At what biaxial strain in the (001) plane does the maximum zone-centre phonon frequency without LO shift of WO3 (ReO3 type) reach 601.6 cm⁻¹, to within 2.0 cm⁻¹? We answer this with calculations using PET-OMAD-S in UPET 0.3.1. The choice is restricted to -1, -0.5, 0, +0.5 and +1 %, since these are the only settings at which a run can be made.

Our first calculation is made at +1 %. It gives 578.5 cm⁻¹. An extreme setting was used first, and it produced a value below what we want. The search can only go one way from there. The next run, with +0.5 %, gives 580.2 cm⁻¹. We moved in the right direction, but too little. The next run, further on at 0 %, gives 582.0 cm⁻¹. Right direction, not far enough. At -0.5 %, one step further, the result is 602.7 cm⁻¹. This is within the tolerance, and the search ends here after four runs.